The aim is to find which of 8 crystals of two elements has a Drude plasma energy of 7.47 eV, within 0.06 eV, calculating one candidate at a time with r2SCAN+rVV10 in the unnamed plane-wave code.

Each candidate's Fermi velocity, taken from earlier calculations, appears in the following table.

| candidate | structure | mean Fermi velocity (×10⁵ m/s) |
|---|---|---|
| RhW | P4/mmm | 8.00 |
| IrW | P4/mmm | 8.50 |
| CuPd | CsCl type | 3.43 |
| LiPd | CsCl type | 8.14 |
| AlPd | CsCl type | 10.48 |
| InNi3 | I4/mmm | 1.88 |
| CoW | P4/mmm | 6.10 |
| AuSn2 | R-3m | 10.55 |

Earlier results for crystals of two elements show that those with a higher Fermi velocity mostly have a higher Drude plasma energy. This guides the choice among the candidates. The first candidate is CuPd, with a Drude plasma energy of 6.05 eV. Too low. Next is LiPd, whose Fermi velocity of 8.14 ×10⁵ m/s is higher, with a result of 7.25 eV. Joining the last two results by a straight line gives a Fermi velocity of about 9.00 ×10⁵ m/s. IrW, with 8.50 ×10⁵ m/s, is nearest among those left and yields 7.43 eV. At 7.43 eV, IrW lies within the tolerance, so the search ends after three runs.